The task is to find which of 14 crystals that contain silicon has a volume per atom of 10.415 Å³, to within 1.000 Å³. The volume per atom is calculated for one candidate at a time with PBE in the unnamed code. The mean atomic mass of each candidate is already known and is listed below.

| candidate | mean atomic mass (u) |
|---|---|
| Si3F2 (Fmmm) | 24.5 |
| Rb2Si (rutile) | 66.3 |
| Si3As2 (R-3m) | 46.8 |
| WSi2 (P6_222) | 80.0 |
| SiBi2Te5 (Cmcm) | 135.5 |
| Si3P (Cu3Au type) | 28.8 |
| Ti3MoSi8 (P4/mmm) | 38.7 |
| HfNb2Si2O2 (I4/mmm) | 64.6 |
| SiGe4 (P-6m2) | 63.7 |
| ZrSi2 (P4/mmm) | 49.1 |
| Si3O8 (P4/mbm) | 19.3 |
| IrRuSi3 (Cmmm) | 75.5 |
| Si3Bi2TeSe2 (P3m1) | 98.5 |
| SiC (Cmm2) | 20.0 |

Earlier results for crystals that contain silicon show that those with a higher mean atomic mass mostly have a larger volume per atom. This guides the choice of candidates. The first candidate is ZrSi2, with a volume per atom of 20.106 Å³. Being too high, this points towards a lower mean atomic mass. The candidate SiC, with a mean atomic mass of 20.0 u, gives 10.501 Å³. The result lies within tolerance of the target of 10.415 Å³, so the search closes with this crystal.